The minimum direct gap of SnS2 (P6_3mc) as a function of number of layers

To establish the number of layers that gives SnS2 (P6_3mc) a minimum direct gap of 2.676 eV, within 0.020 eV, a series of HSE06@PBE calculations is run in GPAW 26.7.0. Prior to these calculations, the structures had been relaxed with PBE+D3(BJ). Calculations are available only at 1, 2, 3 and 5 layers.

At 5 layers, the starting point, the calculation gives 2.289 eV.
A value that is too low at the very edge of the range leaves only one direction open. Accordingly, 2 layers is tried next, with a result of 2.483 eV.
The change was in the right direction, though insufficient. Continuing further, a run at 1 layer gives 2.676 eV.
This satisfies the tolerance. The search therefore ends, having required three runs in total.